For HfS2 (CdI2 type), the task is to find the number of layers at which the ionisation energy equals 6.40 eV to within 0.01 eV. The runs below are LDA calculations done in GPAW 26.7.0. The crystal structures were relaxed beforehand with PBE+D3(BJ), a different method from the one used for these calculations. You may choose only among 1, 2, 3 and 5 layers, since no other settings can be run.

We start at 1 layer. This gives 6.49 eV. The first run was made at an extreme setting, and the result was above the target. This leaves settings on one side only. We therefore try 2 layers next and obtain 6.47 eV. That step was in the right direction, but short of the target. A run further on, at 3 layers, gives 6.46 eV. The direction is right and the step too small. The next run, at 5 layers, gives 6.40 eV. That is close enough to 6.40 eV, and no further runs are needed.

Here is an overview of all the runs, given in the same order as they were made.

```
layers,ionisation energy (eV)
1,6.49
2,6.47
3,6.46
5,6.40
```